What we set out to find was the share of Pd replaced by Ru that brought the lattice parameter a of Pd (fcc) to 3.789 Å within 0.005 Å, using PET-OMAD-S calculations in UPET. Only the settings 0, 25, 50, 75 and 100 % are admissible for the calculations.

To begin with we ran at 25 %, and the result was 3.843 Å. Since the result was too high and one run said nothing about the direction, the next run went at 0 %. It came out at 3.874 Å. From the last two runs, a linear estimate gave about 69 %. We could not run exactly there, so we took 75 % and got 3.789 Å. That was within the tolerance, so we stopped there.